Problem: find the biaxial strain in the (0001) plane for which the density of WMoN2 (P-3m1) is 12.76 g/cm³, within 0.03 g/cm³. Method: calculations with PBE, carried out in VASP. Calculations can only be carried out at the following settings: -2, -1, 0, +1 and +2 %.

We start at +1 %. The result is 12.40 g/cm³.

It is known that stretching a crystal usually lowers its density. Since the value so far is too low, this points the search toward -1 %, and that setting gives 12.75 g/cm³. This meets the target of 12.76 g/cm³ within the tolerance, and the search ends.